Setting the formation energy of Sb2S3 (C2/m) by varying the share of Sb replaced by Bi

At which share of Sb replaced by Bi does the formation energy of Sb2S3 (C2/m) reach −0.373 eV/atom, within 0.004 eV/atom? Calculations with r2SCAN+D3(BJ) in VASP answer this. Runs can only be done at 0, 25, 50, 75 and 100 %. Nothing in between is available.

We start at 100 % and obtain −0.421 eV/atom. Run 1 was at an end of the available range. The value was too low. The search continues on the one remaining side. Setting 75 % gives −0.391 eV/atom.

A straight line through the two latest runs crosses the target at about 60 %. The run at 50 %, nearest to this, gives −0.374 eV/atom. This lies within the tolerance, and the search ends.

For reference, the runs are collected here in the order in which they were carried out.

| share replaced (%) | formation energy (eV/atom) |
|---|---|
| 100 | −0.421 |
| 75 | −0.391 |
| 50 | −0.374 |